Biaxial strain in the (0001) plane required for a target Fermi velocity in MnNi (R-3m)

This search determines the biaxial strain in the (0001) plane that gives MnNi (R-3m) a Fermi velocity of 2.81 ×10⁵ m/s within 0.01 ×10⁵ m/s. Each run is a PBE calculation in SIESTA. Geometries come from a prior relaxation with LDA. Results can be obtained for -3, -1.5, 0, +1.5 and +3 %, and for no setting in between or beyond.

The first run, at -3 %, gives 2.99 ×10⁵ m/s.

The first run used the setting at one end of the range. Its value was too high. Only settings on one side are left, so 0 % is next. It gives 2.88 ×10⁵ m/s.

From a straight line through the two latest points, the target lies at about +1.9 %. At +1.5 %, the nearest setting, the result is 2.80 ×10⁵ m/s.

The result lies close enough to the target of 2.81 ×10⁵ m/s, so no further run is needed.